# Finding a target elastic constant C11 among crystals that contain chromium

Among 14 crystals that contain chromium, which one has an elastic constant C11 of 254 GPa (within 20 GPa)? We compute candidates singly with SevenNet-l3i5 in SevenNet.

Earlier calculations supply the volume per atom for all candidates. We list them in the table below.

| candidate | structure | volume per atom (Å³) |
|---|---|---|
| CrFeCu2Sb2 | P4mm | 16.30 |
| CrH2 | fluorite | 5.77 |
| Cr6CoRuN2 | P4/mmm | 10.75 |
| CrWCN | P3m1 | 9.52 |
| ZrHfCrN3 | P3m1 | 10.82 |
| ZrTi2Cr2N5 | R3m | 9.77 |
| Cr2CdS4 | spinel | 19.66 |
| HfCrN2 | P-3m1 | 10.59 |
| CsLiCrO4 | F-43m | 20.45 |
| CrMo3C2N2 | P-6m2 | 9.89 |
| CrMoC2 | R-3m | 9.57 |
| Rb2NaCrF6 | Fm-3m | 15.78 |
| Cr3NiBi4 | P-3m1 | 22.98 |
| CrW3B8 | P3m1 | 9.00 |

Earlier results for crystals that contain chromium show that those with a larger volume per atom mostly have a lower elastic constant C11. We use this to guide the choice.

We start with CrMo3C2N2, which gives 505 GPa. Since the value is too high, we choose Rb2NaCrF6, with a larger volume per atom of 15.78 Å³, and obtain 68 GPa. We need a smaller volume per atom and take ZrHfCrN3, with 10.82 Å³. It returns 272 GPa. This meets the target 254 GPa, so this crystal is the one we look for. The search ends after three runs.